## Looking through films with (100) faces for a given surface energy

We look for a surface energy of 1.304 J/m², to within 0.040 J/m², among 15 films with (100) faces, calculating the candidates one by one with CHGNet 0.3.0+D3(BJ) in the chgnet package. From earlier calculations, the mean nearest-neighbour distance of each candidate is already known, and the table below lists these values.

```
candidate      crystal structure    film  mean nearest-neighbour distance (Å)
GeSnO4(100)              P-42_1m   9.2 Å                               1.9057
Ag2Se(100)            P2_12_12_1   6.7 Å                               2.6501
Sc2InN3(100)                C2/m   9.6 Å                               2.1475
YSc2InN4(100)              I-4m2  11.6 Å                               2.2218
MgZnO2(100)               Pmn2_1   6.6 Å                               1.9332
HfSiSe(100)               P4/nmm   5.3 Å                               2.6003
Sr2NiWO6(100)               I4/m  11.2 Å                               2.0169
MgSiN2(100)               Pna2_1   5.3 Å                               1.7665
SiGeO4(100)                 Cmmm  12.3 Å                               1.7782
SrTiO3(100)               I4/mcm  11.0 Å                               2.0024
Al4GaAs5(100)               Imm2   4.0 Å                               2.3973
HfGeO4(100)                 Cmmm  13.1 Å                               1.9112
Si2GeN4(100)              P2_1/m  13.5 Å                               1.7381
ScInO3(100)                 C2/m   5.8 Å                               2.1094
LuTiClO3(100)               C2/m   9.5 Å                               2.0372
```

For films with (100) faces, earlier results suggest that the surface energy is mostly lower where the mean nearest-neighbour distance is larger. We let this guide the search.

We start with Si2GeN4(100), which gives 1.764 J/m².

The result is above the target, so we pick a crystal with a larger mean nearest-neighbour distance. ScInO3(100), at 2.1094 Å, gives 0.950 J/m².

Drawing a straight line through the last two points, we expect the target at a mean nearest-neighbour distance of roughly 1.9479 Å. MgZnO2(100), with 1.9332 Å, is nearest among those left. Its result is 1.322 J/m².

With this result inside the tolerance, the search has found its crystal after three runs.